### Crystals of three elements: screening for a target mean nearest-neighbour distance

This entry records a search among 14 crystals of three elements for one with a mean nearest-neighbour distance of 3.033 Å, to within 0.040 Å. Candidates are calculated one after another using PET-MAD-S 1.6 in UPET 0.3.1. As a guide, the mean atomic mass of each candidate is tabulated below.

| candidate | mean atomic mass (u) |
|---|---|
| Cd5TeSe4 (I-4m2) | 100.55 |
| TaMoN2 (P3m1) | 76.23 |
| GaInO3 (R3) | 46.51 |
| LaGa3Au (I-4m2) | 109.01 |
| ZrAl4Cu (Cmme) | 43.78 |
| LiMoO3 (R-3c) | 30.18 |
| GaBP2 (Pmc2_1) | 35.62 |
| Nb6C2N (P312) | 66.16 |
| TiAg4S4 (I-42m) | 67.51 |
| Zn4P2S (P4/mmm) | 50.79 |
| Pb3Se2S (P-3m1) | 135.27 |
| TlPbI3 (cubic perovskite) | 158.46 |
| LiAg5Pb2 (Pm) | 120.09 |
| Al3AsP2 (Cm) | 36.30 |

Among crystals of three elements, a higher mean atomic mass has in earlier results mostly gone with a larger mean nearest-neighbour distance, and the selection is made accordingly.

Starting with Al3AsP2, the result was 2.385 Å. The value lies below the target. The next calculation was for Cd5TeSe4, which has a higher mean atomic mass (100.55 u), and the result was 2.680 Å. The result falls short of the target. The next candidate is therefore Pb3Se2S, whose mean atomic mass is higher at 135.27 u. Its result was 3.043 Å. This identifies the crystal in question, and no further candidates were examined.